To find which of 12 crystals of two elements has a volume per atom within 0.6 Å³ of 14.8 Å³, I calculated the candidates in turn with PBEsol+D3(BJ), using VASP.

For guidance I used the known mean atomic mass of each candidate, given in this table.

| candidate | mean atomic mass (u) |
|---|---|
| ClO (CsCl type) | 26 |
| HfN (zinc blende) | 96 |
| SiC (zinc blende) | 20 |
| Co2Pd (CdI2 type) | 75 |
| Sr2Rh (antifluorite) | 93 |
| SnS2 (P6_3mc) | 61 |
| In3Sb (P4/mmm) | 117 |
| FePt (P4/mmm) | 125 |
| VS2 (CdI2 type) | 38 |
| TiPd (CsCl type) | 77 |
| MoTe2 (P6_3/mmc) | 117 |
| LuH2 (fluorite) | 59 |

From what we already know about crystals of two elements, a larger volume per atom usually comes with a higher mean atomic mass. That guided the next pick.

1. I started with In3Sb, whose volume per atom came out at 25.0 Å³.
2. That was too high. I tried SnS2 next, with a mean atomic mass of 61 u, which is lower, and found 21.2 Å³.
3. Too high. Next I took ClO, whose mean atomic mass is lower (26 u), and got 11.5 Å³.
4. From a linear estimate based on the last two results, the target should be near a mean atomic mass of 38 u. The closest remaining candidate is VS2, at 38 u, which gave 14.8 Å³.

So this is the crystal I was looking for, and I stopped after four runs.